The task is to find out at which thickness of a film with (11-20) faces the ionisation energy of AlGa2InAs4 (R3m) equals 5.20 eV, within 0.02 eV, using calculations with AM05 in SIESTA. The crystal structures themselves come from an earlier relaxation with PBE, a separate method. The available settings are 4.1, 6.2, 8.3 and 10.3 Å, and runs can only be done at these values.

The calculation at 10.3 Å comes first and gives 4.88 eV. Here is what we know so far: the first run used the end of the range, and its value is too low. The remaining settings all lie on one side of it. Trying 6.2 Å next, we get 4.98 eV. Since the last step helped but fell short, the next run goes further, to 4.1 Å. It gives 5.20 eV. This result is within the tolerance, and we are done after three runs.